Among 9 crystals of space group I4/mmm, we look for a Debye temperature of 200.35 K, within 20.00 K. Calculations with PBEsol in the unnamed plane-wave code test the candidates one after another. Below is the mean nearest-neighbour distance of each candidate, taken from earlier calculations.

\begin{tabular}{lr}
\hline
candidate & mean nearest-neighbour distance (Å) \\
\hline
K4IBr2Cl & 3.45 \\
VCo2Si2 & 2.30 \\
Ta8Au & 2.82 \\
NiCu2Ru & 2.54 \\
NbW8 & 2.72 \\
ZrHf2TiN4 & 2.21 \\
HfTi2CN2 & 2.11 \\
AlPd8 & 2.70 \\
Hf4TiN5 & 2.19 \\
\hline
\end{tabular}

For crystals of space group I4/mmm, earlier results help. When the mean nearest-neighbour distance is larger, the Debye temperature is mostly lower. The choice follows this trend.

We start with NiCu2Ru. The result is 377.94 K.

The value is above the target. Next is Ta8Au, with a larger mean nearest-neighbour distance of 2.82 Å. It gives 268.38 K.

Too high. We move to a larger mean nearest-neighbour distance and pick K4IBr2Cl (3.45 Å). The result is 178.74 K.

Summary of the search: three runs in total, and no crystal found. Judging by the results and the guiding rule, the wanted mean nearest-neighbour distance lies between 2.82 Å and 3.45 Å. No untried candidate has a value in this interval. Nearest was K4IBr2Cl, with 178.74 K.